Which strain along [001] under uniaxial stress gives Al6SbAs3P2 (Cm) the wanted volume per atom

Runs with PET-MAD-S 1.6 in UPET determine at which strain along [001] under uniaxial stress the volume per atom of Al6SbAs3P2 (Cm) equals 23.25 Å³, within 0.02 Å³. For this question, the workflow performs runs at -0.8, 0, +0.8 and +1.6 % and at no intermediate setting.

We start at 0 % and obtain 23.14 Å³. The value so far is too low. Since stretching a crystal usually gives it more volume, the search moves to +1.6 %, which gives 23.38 Å³.

A linear estimate from the last two runs puts the target near +0.73 %. We run at +0.8 %, the closest available setting, and obtain 23.26 Å³. The target of 23.25 Å³ is met within the tolerance, so no further run is needed.